## Finding the biaxial strain in the (001) plane that gives Al2CdTe4 (I-4) a chosen in-plane stress

At which biaxial strain in the (001) plane does the in-plane stress of Al2CdTe4 (I-4) reach 1.095 GPa, within 0.100 GPa? We answer this with LDA calculations in CP2K. The calculations cover only the settings -3, -1.5, +1.5 and +3 %.

We start the search at −1.5 %, which gives −0.657 GPa. So far the value is too low. Given that more stretching needs more tensile stress, the search turns to +3 %, where the calculation yields 1.082 GPa. The value falls within the tolerance, which concludes the search.